Finding a target volume per atom among crystals that contain phosphorus

Among 16 crystals that contain phosphorus, we look for one whose volume per atom equals 12.2 Å³ within 0.9 Å³. VASP 6.6.1 calculates the volume per atom at the PBE level for one candidate at a time. The following table gives the mean atomic mass of every candidate.

| candidate | mean atomic mass (u) |
|---|---|
| Na3La2P3 (R32) | 55 |
| MoP3 (Fm-3m) | 47 |
| Ga4As3P (Amm2) | 67 |
| Ga3As2P (P6_3mc) | 65 |
| Sn3P4 (R-3m) | 69 |
| Ga3InP4 (I-42m) | 56 |
| Hg2P (antifluorite) | 144 |
| Ga3PN2 (P6/mmm) | 45 |
| BP3 (Cu3Au type) | 26 |
| In4Bi3P (I-42m) | 140 |
| Ga5InP6 (Pm) | 54 |
| GaAgP (P4/nmm) | 70 |
| Ga3InAsP (P4/mmm) | 72 |
| LaPSe4 (P-6m2) | 81 |
| LiGe2P3 (P6/mmm) | 41 |
| Hg3P2 (P6/mmm) | 133 |

The choice draws on earlier results for crystals that contain phosphorus: where the mean atomic mass is higher, the volume per atom is mostly larger as well. The first candidate is Ga3InAsP, with a volume per atom of 24.5 Å³. The result exceeds the target. We move to a lower mean atomic mass and take BP3 (26 u), which yields 12.7 Å³. That value meets the target, which identifies this crystal and ends the search.